## Looking through crystals that contain titanium for a given effective electron mass

The goal is an effective electron mass of 1.3 mₑ, with a tolerance of 0.1 mₑ, among 9 crystals that contain titanium. We work through them one by one with SCAN calculations in VASP. The structures weren't relaxed again. They had been relaxed with PBEsol before.

From earlier calculations, we already know the minimum direct gap of each candidate:

```
candidate           minimum direct gap (eV)
TiSn2Pb3O9 (Pm)                        2.58
HfTiSnPbO6 (F-43m)                     2.45
Ca2ZrTiO6 (P4mm)                       3.55
RbTiCuN2 (P-4m2)                       1.42
ZrTiO4 (P2_1/m)                        3.82
TiSiC2 (R3m)                           1.66
TiSnPb2O6 (P4mm)                       2.45
Ba2SrTi3O9 (Pm)                        2.74
HfTiPb2O6 (R3m)                        3.13
```

For crystals that contain titanium, the minimum direct gap and the effective electron mass have mostly risen together in earlier results: a larger minimum direct gap, a larger effective electron mass. That tells us where to look next.

For the first run we take HfTiSnPbO6 and get 0.3 mₑ. Since that's too low, we look for a larger minimum direct gap. For ZrTiO4 the minimum direct gap is 3.82 eV, and the result is 1.3 mₑ. This is close enough to the target of 1.3 mₑ, so the search can stop with this crystal.